This section determines the biaxial strain in its plane that brings the film height of PbCl2 (single layer) to 2.82 Å within 0.01 Å. The calculations use PET-OMat-S in UPET 0.3.1. The setting must come from the list 0, +1.5, +3 and +4.5 %, as these are the only values at which a run is possible.

The search opens with a run at 0 %. It yields 2.99 Å. An extreme setting starts the search, and its result exceeds the target. This leaves candidates on one side only. Among them, +1.5 % comes next and gives 2.91 Å. The last two runs, joined by a straight line, point to roughly +3.2 %. We choose +3 %, the nearest available setting, and find 2.82 Å. The value falls within the tolerance, which concludes the search.